At which strain along the line at right angles to a shortest lattice vector under uniaxial stress does the minimum direct gap of BiSbTe2Se (single layer) come to 1.043 eV, within 0.005 eV? This was answered with PBE calculations in FLEUR MaX-R8.1. Runs were possible only at 0, +0.8, +1.6 and +3.2 %.

Run 1 was made at 0 % and gave 1.059 eV. The search opened at an extreme setting. The value there exceeded the target, so the next run moved inward to +1.6 %, which yielded 1.000 eV.

The last two results, joined by a straight line, pointed to about +0.43 %. The nearest setting was +0.8 %, which gave 1.032 eV. The search ended without a match. Neighbouring settings 0 % and +0.8 % bracketed 1.043 eV, yet both missed the tolerance. +0.8 % came nearest with 1.032 eV, and a straight line between the two results crossed the target near +0.47 %.

The table below records every run from this study in the order it was carried out.

```
strain (%)  minimum direct gap (eV)
0                             1.059
1.6                           1.000
0.8                           1.032
```